### Finding the biaxial strain in the (001) plane that gives PbTiO3 (I4/m) a target minimum direct gap

The minimum direct gap of PbTiO3 (I4/m) should come to 2.267 eV, within 0.009 eV. I search over the biaxial strain in the (001) plane, with PBEsol in Quantum ESPRESSO. Only 0, +1.2, +2.4 and +3.6 % can be computed, so I stay with those.

I start at 0 %. It gives 2.205 eV. Since the first run sat at an extreme setting and gave too low a value, only one direction is left to search. The next run used +2.4 %. It gave 2.319 eV. A straight line through the last two runs reaches the target at about +1.3 %. The nearest setting available is +1.2 %, which gives 2.261 eV. This result is within the tolerance, so no further runs are needed.